**A search among crystals that contain platinum for a given density**

The task is to identify, among 13 crystals that contain platinum, one with a density of 16.3 g/cm³ within 0.3 g/cm³. Calculations with PBEsol in GPAW are carried out for one candidate at a time.

For all candidates the mean atomic mass is available in advance. The values are as follows.

```json
[
  {"candidate": "Pt2Ir2WMo3", "structure": "Pmm2", "mean atomic mass (u)": 156},
  {"candidate": "PtMo3", "structure": "Cu3Au type", "mean atomic mass (u)": 121},
  {"candidate": "Co4PtGe", "structure": "P-6m2", "mean atomic mass (u)": 84},
  {"candidate": "Rb4TiPtCl12", "structure": "P-3m1", "mean atomic mass (u)": 56},
  {"candidate": "Cu6PtIr3", "structure": "P-6m2", "mean atomic mass (u)": 115},
  {"candidate": "ScPt5", "structure": "P6/mmm", "mean atomic mass (u)": 170},
  {"candidate": "La2Ag3Pt3", "structure": "Amm2", "mean atomic mass (u)": 148},
  {"candidate": "PtGe", "structure": "P2_13", "mean atomic mass (u)": 134},
  {"candidate": "PtSb", "structure": "NiAs type", "mean atomic mass (u)": 158},
  {"candidate": "LiInPtSn", "structure": "F-43m", "mean atomic mass (u)": 109},
  {"candidate": "AlGaPt", "structure": "half-Heusler", "mean atomic mass (u)": 97},
  {"candidate": "Co2NiPt", "structure": "Cmmm", "mean atomic mass (u)": 93},
  {"candidate": "LiAgPtH2", "structure": "C2/c", "mean atomic mass (u)": 62}
]
```

For crystals that contain platinum, a higher mean atomic mass has mostly been accompanied by a higher density in earlier results. This relation is used to direct the search.

The first candidate is Co2NiPt, whose density comes out as 13.0 g/cm³.

The last result is too low, so a crystal with a higher mean atomic mass was taken next: PtGe, with a mean atomic mass of 134 u. It gave 13.8 g/cm³.

Because the result is too low, a candidate with a higher mean atomic mass followed, namely PtSb with 158 u. The calculated value is 12.8 g/cm³.

Against expectation, the value for PtSb lies further from the target, so the mean atomic mass cannot account for everything. The search is continued nonetheless. Since the value falls short of the target, the next candidate was chosen with a higher mean atomic mass. This is ScPt5, at 170 u, and the result was 16.4 g/cm³.

This identifies the crystal sought, and no further candidates need to be examined.